At what share of Ta replaced by V does Ta2O5 (C2/c) reach a lattice parameter a of 12.638 Å, within 0.030 Å? I worked it out with CHGNet 0.3.0 calculations in the chgnet package. Runs are only possible at 0, 25, 50, 75 and 100 %, so I'll stick to those.

At 100 % the first calculation gives 12.144 Å. A run at one limit of the range gave a value that is too low. The search can only move inward from there. Next comes 75 %, with a result of 12.563 Å.

That moves toward the target but falls short, so I pushed on to 50 %. The result is 12.626 Å. Since this is within the tolerance, I ended the search here.

If it helps, all the runs mentioned above are collected below, oldest first.

| share replaced (%) | a (Å) |
|---|---|
| 100 | 12.144 |
| 75 | 12.563 |
| 50 | 12.626 |